At what biaxial strain in the (010) plane does Si6Ge3Sn2C (P1) attain a volume per atom of 21.582 Å³, to within 0.040 Å³? Calculations with PET-MAD-S 1.6 in UPET 0.3.1 are used to answer this. Calculations are available only at the following settings: 0, +1, +2 and +3 %.

The initial setting is 0 %. This gives 20.687 Å³.

The result up to this point is too low. Given that stretching a crystal usually gives it more volume, the setting +2 % is examined next. It gives 21.261 Å³.

A straight line through the last two results reaches the target at about +3.1 %. The nearest available setting, +3 %, gives 21.557 Å³.

With this result inside the tolerance, the search is complete after three runs.

The following table summarises all runs in the sequence in which they were performed.

| strain (%) | volume per atom (Å³) |
|---|---|
| 0 | 20.687 |
| 2 | 21.261 |
| 3 | 21.557 |